# Search over strain along [010] under uniaxial stress for a wanted transverse strain of Co4Ni4Si3Ge (Pm)

Calculations with PET-OMat-S in UPET 0.3.1 were used to find the strain along [010] under uniaxial stress at which Co4Ni4Si3Ge (Pm) has a transverse strain of −0.326 %, within 0.080 %. Runs can only be carried out at the following settings: -2, -1, +1 and +2 %.

At +2 %, the first run gave −0.713 %. Because the result so far was too low and a crystal that is stretched in one direction usually shrinks across it, +1 % was chosen next. It gave −0.372 %. The target of −0.326 % is met within the tolerance, so no further runs were needed.